Suppose we need the maximum atomic spin moment of Ba2HfRuO6 (P4/mmm) to be 1.589 μB, to within 0.004 μB. At which biaxial strain in the (001) plane does that happen? Calculations with r2SCAN in VASP can tell us. You cannot pick any value you like here. Runs are possible at -1.6, -0.8, 0, +0.8 and +1.6 %, and at no other settings.

The first calculation, at 0 %, gives 1.544 μB. Too low so far. One run is not enough to tell the direction, so the next calculation is at -0.8 %, giving 1.424 μB.

This step went in the wrong direction. Turning around, we run at +0.8 % and get 1.577 μB. Right direction, not far enough. So the next setting is +1.6 %, and the result is 1.595 μB. No setting gives a result within the tolerance. The two neighbours +0.8 % and +1.6 % have results on either side of the target of 1.589 μB, and +1.6 % is the closer of them with 1.595 μB. A straight line between the two results would meet the target at about +1.33 %.